# Matching a wanted band gap among crystals of space group P2_1/c

Which of 11 crystals of space group P2_1/c has a band gap of 3.41 eV, within 0.10 eV? To find out, the band gap is calculated with PBE in CP2K 2026.2, one candidate at a time. The atomic positions and cell shapes were taken from PBEsol relaxations done beforehand. For each candidate, the table below gives its mean atomic mass, which is known beforehand.

\begin{tabular}{lr}
\hline
candidate & mean atomic mass (u) \\
\hline
BaPTe3 & 110.22 \\
HfVS4 & 59.61 \\
BaPSe3 & 81.04 \\
La2MgTiO6 & 44.60 \\
HfSe2 & 112.14 \\
HfTiO4 & 48.39 \\
BaPO3 & 43.26 \\
LaTaO4 & 63.98 \\
BaGa2As2 & 85.32 \\
BaPS3 & 52.90 \\
MgNiTe4 & 98.90 \\
\hline
\end{tabular}

The search is guided by earlier results for crystals of space group P2_1/c, in which a higher mean atomic mass usually came with a smaller band gap.

We begin with HfTiO4. Its band gap comes out as 2.20 eV. That is too low, so the next candidate should have a lower mean atomic mass: BaPO3, at 43.26 u. It gives 5.33 eV. The last two results, taken along a straight line, suggest a mean atomic mass of about 46.41 u. Among the remaining candidates, La2MgTiO6 with 44.60 u lies closest. Its result is 3.37 eV. That matches the target of 3.41 eV within the tolerance, so the search ends with this crystal.